Our aim is to tune the share of Al replaced by In until the volume per atom of ScAl3O6 (R3) equals 10.263 Å³ within 0.200 Å³, with every step computed using MACE-MPA-0+D3(BJ) in MACE. The settings available for the runs are limited to 0, 33.3, 66.7 and 100 %.

A first calculation at 66.7 % returns 11.380 Å³. The result is too high, but a single run leaves the direction open. A second calculation at 33.3 % gives 10.398 Å³. Since this is within the tolerance, no further runs are needed, and the search ends after two runs.